Which of 8 crystals of space group P6_3/mmc has a Sommerfeld coefficient of 1.61 mJ/(K²·mol of atoms), within 0.20 mJ/(K²·mol of atoms)? The Sommerfeld coefficient is calculated with PBEsol+DMFT in w2dynamics 1.1.5 on the bands of Quantum ESPRESSO 7.5, one candidate at a time. The geometry of each crystal was taken from a previous relaxation with r2SCAN. DMFT describes the paramagnet at 600 K.

The table below lists the quasiparticle mass enhancement of every candidate, taken from earlier calculations.

\begin{tabular}{lr}
\hline
candidate & mass enhancement \\
\hline
Nb2Al3Ni & 1.1 \\
V2SnC & 1.3 \\
Ti2AlN & 1.2 \\
BaPdSe3 & 1.0 \\
Ti2In & 1.4 \\
IrRu3 & 1.1 \\
InNi3 & 1.9 \\
Co3Si & 1.5 \\
\hline
\end{tabular}

Earlier results for crystals of space group P6_3/mmc show that those with a larger quasiparticle mass enhancement mostly have a larger Sommerfeld coefficient. This guides the choice.

1. First, InNi3 is calculated. The result is 6.34 mJ/(K²·mol of atoms).
2. Too high. A smaller quasiparticle mass enhancement should help, so the next candidate is V2SnC, with a quasiparticle mass enhancement of 1.3. It gives 2.17 mJ/(K²·mol of atoms).
3. The linear estimate from the last two results is a quasiparticle mass enhancement of about 1.2. Of the crystals left, Ti2AlN, at 1.2, is nearest, and it gives 1.30 mJ/(K²·mol of atoms).

Across three runs, no crystal was found that meets the requirement. The reasoning is as follows: the rule and the results gathered so far point to a quasiparticle mass enhancement between 1.2 and 1.3, but none of the candidates still untried has a value in that window. The closest result was obtained for Ti2AlN, namely 1.30 mJ/(K²·mol of atoms).